## A crystal with the wanted mean nearest-neighbour distance among crystals that contain scandium

Here is how I searched 11 crystals that contain scandium for a mean nearest-neighbour distance of 2.7430 Å, within 0.0200 Å. The runs used PBEsol in Quantum ESPRESSO 7.5, one candidate at a time.

These are the known mean atomic masses of the candidates:

\begin{tabular}{lr}
\hline
candidate & mean atomic mass (u) \\
\hline
Sc2TeSe (R-3m) & 74.1 \\
Sc2CoSiN4 (P-6m2) & 29.1 \\
Y2Sc3InN6 (Cm) & 42.6 \\
LaYSc2O6 (Cm) & 41.4 \\
ScGaAsN (P3m1) & 50.9 \\
ScZn2Al3O8 (R-3m) & 27.5 \\
CsRbNaScF6 (P4/nmm) & 40.0 \\
ScIn3N4 (P-43m) & 55.7 \\
ScInN2 (P4/mmm) & 46.9 \\
ScTiN2 (P4/mmm) & 30.2 \\
ScTi2TlS6 (Pmm2) & 53.7 \\
\hline
\end{tabular}

Earlier results for crystals that contain scandium show that those with a higher mean atomic mass mostly have a larger mean nearest-neighbour distance. I used that to pick the next candidate.

First up was ScInN2. The result was 2.2722 Å. The value was too low, so the next candidate needed a higher mean atomic mass. Sc2TeSe has 74.1 u. Its result was 2.7324 Å. That matches 2.7430 Å within the tolerance. This is the one. It took two runs.